## Tuning the in-plane stress of TiPtSi (Pnma) by biaxial strain in the (100) plane

The aim is the biaxial strain in the (100) plane at which TiPtSi (Pnma) has an in-plane stress of −9.41 GPa, within 0.90 GPa. Runs with r2SCAN in VASP are used to find it. Runs are available only at -2.4, -1.2, +1.2 and +2.4 %.

At −1.2 %, the first result is −4.66 GPa.

So far the value was too high. The next setting, −2.4 %, lies on the side indicated by the fact that more stretching needs more tensile stress. Its result was −9.64 GPa. The value is close enough to the target, so no further run is needed. The search took two runs.